**Adjusting biaxial strain in the (001) plane to reach a set minimum direct gap for SiGeN2O (Cm)**

The aim is to find the biaxial strain in the (001) plane at which the minimum direct gap of SiGeN2O (Cm) comes to 3.518 eV, within 0.040 eV, using PBE calculations in CP2K. Structures used here come from an earlier relaxation with LDA. Calculations can be carried out only at the following settings: -1.5, 0, +1.5 and +3 %.

Starting at 0 %, the result is 3.784 eV.

To find the direction, a second run is made at +3 %, because the first value is too high. The result is 3.434 eV.

The target lies between the results at 0 % and +3 %, so the next run is at +1.5 %, between the two. It gives 3.615 eV.

Between the neighbouring settings +1.5 % and +3 % lies the target of 3.518 eV, but neither result is within the tolerance. The nearest result belongs to +3 %, at 3.434 eV. Interpolating linearly between the two gives about +2.3 % as the point where the target would be reached.